## A search among crystals that contain sulfur for a given band gap

Which of 8 crystals that contain sulfur reaches a band gap of 3.084 eV within 0.100 eV? We answer this by calculating each candidate in turn with HSE06@PBE in GPAW 26.7.0. We take the crystal structures as relaxed with PBEsol and do not relax them again. The table lists the mean atomic mass of each candidate, which is already known.

| candidate | structure | mean atomic mass (u) |
|---|---|---|
| Ba2C2S2IN2Cl | Pm | 55 |
| NaLiZnS2 | I-4m2 | 32 |
| Mg2HgSeS2 | Imm2 | 65 |
| Bi2SO2 | P-3m1 | 96 |
| Li8SO3 | Pm-3m | 11 |
| BaCSNCl | P2_1/m | 46 |
| Sr4TeS3 | Pm-3m | 72 |
| BPS2O2 | C2 | 23 |

The search draws on earlier results for crystals that contain sulfur, in which the band gap is mostly smaller where the mean atomic mass is higher.

Bi2SO2 comes first and gives 2.411 eV.

Too low. The next candidate, Sr4TeS3, has a lower mean atomic mass (72 u) and yields 3.053 eV.

The search therefore ends with this crystal after two runs.